# Choice of biaxial strain in the (001) plane for a target minimum direct gap of ZrGeO4 (I4_1/a)

Target: a minimum direct gap of 3.83 eV for ZrGeO4 (I4_1/a), within 0.04 eV. The biaxial strain in the (001) plane is varied, and each run is calculated with v2-sregTM in VASP 6.6.1. The crystal structures were relaxed beforehand with r2SCAN. Runs can be made at 0, +1.5, +3 and +4.5 % and at no other settings.

We start at 0 % and obtain 4.34 eV.

With the value of the first run too high at the extreme setting, the search can proceed in one direction only. It continues with +3 %, giving 3.83 eV.

The result is within tolerance, which ends the search after two runs.